# Which of the crystals that contain ruthenium has the wanted maximum atomic spin moment

Which of 10 crystals that contain ruthenium has a maximum atomic spin moment of 3.1 μB, within 0.1 μB? The maximum atomic spin moment is calculated with LAK in VASP, one candidate at a time. The structures used here come from an earlier relaxation with PBE. We begin from earlier calculations, which give the following density of states near the Fermi level for the candidates.

```
candidate    structure  DOS within 0.2 eV of the Fermi level (states/eV per atom)
NbRuO4            Cmmm                                                        0.3
Co3Rh2Ru          P3m1                                                        0.9
TaRuGePbO6       F-43m                                                        0.3
Co2PdRuGe2       P-6m2                                                        1.0
BaRu2PbO6         Imm2                                                        0.3
AlNi6Ru         P4/mmm                                                        0.5
BaSrRu2O6         Imm2                                                        0.3
Fe2Ni3Pd2Ru       Pmm2                                                        0.5
FeRu              R-3m                                                        1.1
CoRu2        CdI2 type                                                        0.9
```

For crystals that contain ruthenium, earlier results show that density of states near the Fermi level and maximum atomic spin moment mostly rise together: a higher density of states near the Fermi level usually means a larger maximum atomic spin moment. The choice follows from this.

Our first choice is CoRu2, and its maximum atomic spin moment is 2.1 μB.

The value falls short of the target, which points to a crystal with a higher density of states near the Fermi level. FeRu has 1.1 states/eV per atom, and its calculation gives 3.1 μB.

No further crystals need to be checked, since this one is within the tolerance of the target.